Which of 15 crystals that contain gallium has a formation energy of -2.067 eV/atom, to within 0.080 eV/atom? The formation energy is obtained candidate by candidate from SevenNet-l3i5+D3(BJ) calculations in SevenNet 0.13.0.

Values of mean nearest-neighbour distance for the candidates, obtained in earlier calculations, are collected in the table below.

| candidate | structure | mean nearest-neighbour distance (Å) |
|---|---|---|
| Ba2TaGaO6 | Fm-3m | 2.18 |
| Ga3InN4 | P-43m | 1.99 |
| GaP | wurtzite | 2.36 |
| Ga2InP3 | P6_3mc | 2.39 |
| GaSe | P6_3/mmc | 2.46 |
| GaBiCS | R3m | 2.18 |
| GaAgSe2 | I-42d | 2.48 |
| AlGaIn2Sb4 | Cm | 2.70 |
| GaS | P6_3mc | 2.34 |
| Ga2TeSe | P-3m1 | 2.51 |
| GaAuTeSe | I2_12_12_1 | 2.56 |
| AlGaIn2O6 | R3 | 1.96 |
| Ga5As3P2 | R3m | 2.39 |
| AlGaIn2O6 | P-3m1 | 1.97 |
| GaCuTeSe | I2_12_12_1 | 2.46 |

The choice of candidates rests on a trend seen in earlier results for crystals that contain gallium, where a larger mean nearest-neighbour distance mostly comes with a higher formation energy.

1. Ga2InP3 is taken first and gives -0.292 eV/atom.
2. A result above the target calls for a crystal with a smaller mean nearest-neighbour distance. The next candidate, AlGaIn2O6 (R3) (1.96 Å), gives -2.037 eV/atom.

This crystal is therefore the one sought, and the search ends.